At which biaxial strain in the (001) plane does ZrHfTi2Mo2N6 (Pm) attain a strain normal to the plane of 1.64 % within 0.20 %? I address this question with r2SCAN in VASP 6.6.1. The settings available to me were -2, -1, +1 and +2 %, and I have no results in between.

I begin at -1 %, where I find 0.86 %. At this point my result was too low. It is known that a crystal that is stretched in a plane usually gets thinner across it, so the next setting I chose was -2 %, and it yielded 1.75 %.

This matches the target of 1.64 % within the tolerance, so I stopped the search after two runs. By interpolation between the runs, a value of exactly 1.64 % corresponds to roughly -1.88 %.